The question is at which biaxial strain in the (100) plane the strain normal to the plane of TiSiO4 (I4_1md) reaches 0.64 %, within 0.07 %. Calculations with MACE-MPA-0 in MACE 0.3.16 answer it. Calculations are available only at -1.5, -0.75, +0.75 and +1.5 %, so the answer must be chosen from these settings.

In the first run, at -0.75 %, the value obtained is 0.34 %. Because a crystal that is stretched in a plane usually gets thinner across it, a value that is too low calls for a move to -1.5 %. That setting gives 0.67 %.

With this result inside the tolerance, the search stops. Interpolation between the runs puts the exact value of 0.64 % at about -1.432 %.